At which pressure does the mean nearest-neighbour distance of SnPbO3 (cubic perovskite) reach 2.177 Å, within 0.001 Å? We answered this with calculations using LDA in Quantum ESPRESSO. Calculations are available only at 0, 2.5, 5 and 7.5 GPa, so the answer is limited to these settings.

A first calculation at 0 GPa yields 2.186 Å. Given that pressure usually brings the atoms closer together, a value that is too high points toward 5 GPa, and the run there gave 2.167 Å. The last two runs, joined by a straight line, suggest roughly 2.4 GPa, and the nearest setting we could use, 2.5 GPa, yields 2.176 Å. This lies within the tolerance around the target of 2.177 Å, so the search ends after three runs.